The target is a density of 4.88 g/cm³ (within 0.01 g/cm³) for LiMn2O3 (C2/c). Calculations with PBEsol in the unnamed plane-wave code locate the required biaxial strain in the (100) plane. The accessible settings are limited to 0, +1, +2 and +3 %.

We start at 0 % and obtain 4.93 g/cm³.

Physical reasoning sets the next step: stretching a crystal usually lowers its density. As the value is too high, the search continues at +1 % and obtains 4.88 g/cm³.

This value is within the tolerance, and the search stops here after two runs.